I search for the thickness of a film with (100) faces that gives Si2CN4 (Aea2) a mean nearest-neighbour distance of 1.491 Å, within 0.001 Å. The runs use PET-OMat-S in UPET. I can run the calculations at 5.5, 8.3, 11 and 13.8 Å and at no other settings.

I start at 5.5 Å and get 1.469 Å.
A value below the target came from the very first run, which used an extreme setting. Only the settings on the opposite side are left, and 8.3 Å is tried next, giving 1.483 Å.
Since the last step goes the right way without getting there, I try 13.8 Å, further on, and get 1.491 Å.
That is within the tolerance, and the search stops here.